For CaC2 (I4/mmm), which strain along [110] under uniaxial stress brings the band gap to 1.54 eV, within 0.01 eV? Each trial is an r2SCAN calculation in VASP 6.6.1. The available settings are -3, -1.5, 0, +1.5 and +3 %. There are no runs at any other setting.

First run, at +3 %: 1.78 eV. We started at one end of the settings and landed too high. So the search continues on the only side left, with 0 %, giving 1.67 eV. On a straight line through the last two results, the target sits at about -3.5 %. At -3 %, the nearest setting, we get 1.54 eV. That is close enough to 1.54 eV, within the tolerance, so the search ends after three runs.